### Share of Te replaced by Se as a control on the density of TaNbTe8 (P422)

We ask at which share of Te replaced by Se the density of TaNbTe8 (P422) reaches 7.28 g/cm³, within 0.03 g/cm³, and answer with PBEsol calculations in Quantum ESPRESSO. The answer has to come from a fixed set of settings, because runs are possible only at 0, 37.5, 50, 87.5 and 100 %.

We begin at 50 %, which gives 7.20 g/cm³. The result is below the target. To find the direction, we run at 87.5 % as well, and obtain 6.94 g/cm³.

A linear estimate from the last two runs points to about 38 %. We run at 37.5 %, the closest setting we have, and get 7.28 g/cm³. The result matches 7.28 g/cm³ within the tolerance, which ends the search.

All runs from the steps above appear below, listed in the order we made them.

```
share replaced (%),density (g/cm³)
50,7.20
87.5,6.94
37.5,7.28
```